### Finding the strain along [1-100] under uniaxial stress that gives LaAlO3 (R-3c) a chosen band gap

For LaAlO3 (R-3c), the goal is a band gap of 3.914 eV, with a tolerance of 0.020 eV. The setting to vary is the strain along [1-100] under uniaxial stress, and each run is an LDA calculation in FLEUR. The available runs cover 0, +0.8, +1.6 and +2.4 % and nothing in between.

The first run, at +2.4 %, gives 3.465 eV. With the first run at an extreme setting already falling short, the search can move in one direction only. It continues with +1.6 % and obtains 3.518 eV. The direction was right, but the step was too short. A run at 0 %, further along, yields 3.906 eV. With the target reached within the tolerance, no further runs are needed. In total the search took three runs.